The task is to find the pressure at which Ni6Pt2Si7Ge (Pm) has a lattice parameter b of 3.4386 Å, within 0.0020 Å. For this, calculations are made with PET-OMAD-S in UPET 0.3.1. Calculations can be run only at the following settings: 0, 5, 10 and 15 GPa.

First, the calculation is run at 10 GPa, giving 3.4245 Å.
The result obtained so far is too low. This can be corrected by using the fact that pressure usually shortens the lattice parameters. On that basis 5 GPa is chosen, giving 3.4383 Å.
The result is close enough to the target, 3.4386 Å, and no further runs are needed. In total, two runs were made.